**On the share of Se replaced by Te required for a given formation energy in InCuSeS (P1)**

This page records a search for the share of Se replaced by Te that brings the formation energy of InCuSeS (P1) to −0.45 eV/atom (tolerance 0.01 eV/atom), using r2SCAN as implemented in the unnamed code. Results can be obtained at 0, 25, 50, 75 and 100 %, but not at intermediate or further settings.

The value obtained at 25 %, the starting point, is −0.53 eV/atom. A second run at 50 % is needed to find the direction, since the value so far is too low. It returns −0.51 eV/atom.

The last step went in the right direction but not far enough, so the next run is at 100 %, which gives −0.45 eV/atom. The result is within the tolerance, so no further runs are needed. The search required three runs in total.